Which of 14 point defects in crystals that contain mercury has a change in volume per atom within 0.08 % of 0.35 %? Candidates are calculated one by one with PET-OMAD-S in UPET.

Earlier calculations provide the distance to the site's neighbours of all candidates. They are collected in the table below.

```
candidate   crystal structure                                                               defect  mean distance to neighbours (Å)
Cu2HgSnS4               I-42m                                           Au-doped, cell of 32 atoms                             2.45
HgZnTe2                 I-42d                                           Bi-doped, cell of 32 atoms                             2.72
HgPd                   P4/mmm                                           Al-doped, cell of 32 atoms                             2.81
Hg6Si2O7                 C2/m                                                             16.7% Cd                             2.13
Cd4HgTe5                  I-4                                           Ga-doped, cell of 30 atoms                             2.66
HgS                    P6_3mc                                           Al-doped, cell of 36 atoms                             2.30
Cu2HgSnTe4              I-42m                                           Tl-doped, cell of 40 atoms                             2.92
ZnHg2Te3                   Cm                                           Bi-doped, cell of 24 atoms                             2.73
MgHg4Te5                I-4m2                                           In-doped, cell of 30 atoms                             2.82
HgSe              zinc blende                                            P-doped, cell of 54 atoms                             2.44
LiMgHgPd                F-43m                                           Au-doped, cell of 32 atoms                             2.75
ZnHgTeS                  P3m1                                           Ga-doped, cell of 32 atoms                             2.35
CdHg3Se4                P-42m  Ga-doped, −0.5% biaxial strain in the (001) plane, cell of 32 atoms                             2.46
HgCdTe2                 P-4m2                                                               25% In                             2.85
```

Among point defects in crystals that contain mercury, a larger distance to the site's neighbours has mostly gone with a larger change in volume per atom in earlier results. The choice of candidates follows this trend.

The first candidate is Hg6Si2O7 with 16.7% Cd, with a change in volume per atom of -1.54 %. The value falls short of the target, so the search moves to a larger distance to the site's neighbours. Ga-doped Cd4HgTe5, at 2.66 Å, gives -0.69 %. Since the value is below the target, a crystal with a larger distance to the site's neighbours is chosen next. This is Tl-doped Cu2HgSnTe4 (2.92 Å), which gives 0.85 %. On a linear estimate, the target corresponds to a distance to the site's neighbours of about 2.84 Å. Among the candidates not yet tried, HgCdTe2 with 25% In is closest with 2.85 Å. Its result is 1.55 %. Against the trend, HgCdTe2 with 25% In moves the result away from the target. The search continues, with distance to the site's neighbours treated as a guide rather than a rule. Since the value is above the target, a crystal with a smaller distance to the site's neighbours is chosen next. This is Bi-doped HgZnTe2 (2.72 Å), which gives 0.33 %. This crystal is the one that was looked for, and the search ends here.